So here's the problem: for NbWMo2S8 (Imm2), what biaxial strain in the (010) plane gives a density of 5.71 g/cm³, to within 0.02 g/cm³? We'll work it out with PBE+D3(BJ) calculations in VASP. We can only run the calculation at a fixed set of settings, namely -1.5, 0, +1.5 and +3 %.

The first run, at −1.5 %, gives 5.87 g/cm³. The value so far is too high. We know that stretching a crystal usually lowers its density, so the next setting should lie on the side that corrects this. That points to +1.5 %, which gives 5.57 g/cm³.

If we draw a straight line through the last two runs, it reaches the target at about +0.1 %. The nearest setting we can use is 0 %, and that gives 5.71 g/cm³. That is within the tolerance, so the search ends here, after three runs.